## Share of Pd replaced by Pt as a handle on the lattice parameter c of Ti2Pd (I4/mmm)

For Ti2Pd (I4/mmm), the task is to tune the share of Pd replaced by Pt until the lattice parameter c is 9.794 Å to within 0.003 Å. The calculations were done with PBEsol in the unnamed plane-wave code. Runs are limited to 0, 5.56, 11.11 and 20 %, and no other settings are available.

Starting at 5.56 %, the result is 9.773 Å. Too low. With only one point it isn't clear which way to move, so I tried 20 % next and got 9.738 Å. That went the wrong way, so the next setting is 0 %, on the opposite side. It comes out at 9.793 Å. That sits within the tolerance of the target, so no further runs are needed. Total: three runs.